Adjusting share of Se replaced by S to reach a target mean nearest-neighbour distance in NbAu3Se4 (P-43m)

The aim is to find the share of Se replaced by S at which the mean nearest-neighbour distance of NbAu3Se4 (P-43m) reaches 2.554 Å, within 0.006 Å, using PBE calculations in the unnamed plane-wave code. At present, the calculations can be carried out at 0, 25, 50 and 75 % only.

Starting at 25 %, the calculation gives 2.475 Å. As the value is below the target and the direction is not yet known, a run at 50 % follows. The result is 2.460 Å.

That step went the wrong way, so the next run is at 0 %, on the other side. It gives 2.554 Å. This lies within the tolerance, so the search ends here.